We require a crystal, from 9 crystals of three elements, whose density is 4.217 g/cm³ (tolerance 0.090 g/cm³). Each candidate is calculated in turn with Quantum ESPRESSO at the PBE level. Known values of mean atomic mass for the candidates are as follows.

| candidate | structure | mean atomic mass (u) |
|---|---|---|
| Nb2Co3Ag | R-3m | 78.41 |
| TaAlO4 | I-4m2 | 45.32 |
| NaBS2 | R3m | 24.48 |
| In6As5P | Cm | 91.21 |
| Sn2TeSe | R-3m | 111.00 |
| YAlN2 | P-4m2 | 35.98 |
| Li2MgPb | P6_3/mmc | 61.35 |
| In3PN2 | Cm | 67.24 |
| MgSiAs2 | R-3m | 50.56 |

Past results for crystals of three elements suggest that a higher mean atomic mass mostly means a higher density, and this is used to guide the search.

Li2MgPb was calculated first and gives 4.451 g/cm³. Since the value is too high, the search moves to a lower mean atomic mass and takes MgSiAs2 (50.56 u), which yields 4.351 g/cm³. The straight line through the two latest results meets the target at a mean atomic mass of about 36.10 u. Among the remaining crystals YAlN2, with 35.98 u, is closest, and its result is 4.196 g/cm³. This crystal meets the requirement, and no further candidates need checking.